Calculations with r2SCAN+rVV10 in the unnamed plane-wave code are used to find the pressure at which the lattice parameter b of SiHCl2 (P2_1/c) equals 5.9033 Å to within 0.0400 Å. Within this work, runs are possible at 0, 2, 4 and 6 GPa and at no other settings.

A first run is made at 0 GPa and gives 6.4648 Å. It is known that pressure usually shortens the lattice parameters. With the present value too high, the next run therefore uses 4 GPa, which yields 5.8857 Å. Here the tolerance is met, and the search stops after two runs in total. Exactly 5.9033 Å would follow, by interpolation between the runs, at about 3.88 GPa.